Task: find which of 12 crystals that contain tin has an effective electron mass of 0.177 mₑ, within 0.010 mₑ. Effective electron mass calculated one candidate at a time with PBE in the unnamed plane-wave code.

Earlier calculations give the following band gap for the candidates.

| candidate | band gap (eV) |
|---|---|
| ZrSnPb2O6 (Pmm2) | 2.20 |
| Mg2SnO4 (spinel) | 1.94 |
| ZrSnPb2O6 (P4/mmm) | 2.24 |
| SnSiO4 (Immm) | 1.94 |
| GeSn2N4 (I-42d) | 0.34 |
| SrSn2PbO6 (Fm-3m) | 1.06 |
| Sr4Zr3SnO12 (P4/m) | 3.82 |
| HfSnPb2O6 (P4mm) | 2.46 |
| CaSnO3 (R-3) | 2.94 |
| GeSnC6 (P-42m) | 0.84 |
| HgSnPb4S6 (P-3m1) | 0.42 |
| HfSiGeSnO8 (Cmm2) | 1.85 |

Previous results for crystals that contain tin: larger band gap, mostly larger effective electron mass. Used to order the candidates.

First candidate: HfSnPb2O6. Effective electron mass: 0.359 mₑ. Too high, so the search moves to a smaller band gap. SrSn2PbO6, with 1.06 eV, gives 0.204 mₑ. A line through the last two points gives band gap near 0.82 eV. GeSnC6, at 0.84 eV, is nearest. Result 0.528 mₑ. Against the heuristic: GeSnC6 is further from the target. Band gap is not all that counts. Continuing. A smaller band gap should lower the result, so we calculate GeSn2N4, with 0.34 eV, and find 0.086 mₑ. Estimate by straight line: band gap ≈ 0.44 eV. Next HgSnPb4S6 (0.42 eV): 0.173 mₑ. This crystal fits. No further candidates checked.